Among 10 crystals of space group Pm-3m, we look for a net spin moment per atom of 0.50 μB. A deviation of up to 0.06 μB is accepted. Candidates are calculated one by one with r2SCAN, using VASP. Each candidate's volume per atom has been calculated before. The values are listed below.

| candidate | volume per atom (Å³) |
|---|---|
| HfCr3N4 | 9.89 |
| Ti3CrN4 | 9.41 |
| Mn3AlC | 12.42 |
| Gd3InN | 23.18 |
| Mg3NiO4 | 9.14 |
| NdB6 | 10.21 |
| MgFe3O4 | 9.65 |
| Fe3RhN | 11.34 |
| ScMn3S4 | 17.59 |
| Mn4Co8Pb3Sb | 13.82 |

We use a trend from earlier results. In crystals of space group Pm-3m, the net spin moment per atom is mostly larger when the volume per atom is larger.

1. We start with Ti3CrN4. The result is 0.32 μB.
2. Too low. We move to a larger volume per atom and pick NdB6, whose volume per atom is 10.21 Å³. This gives 0.52 μB.

The result is within the tolerance of the target. We have found the crystal.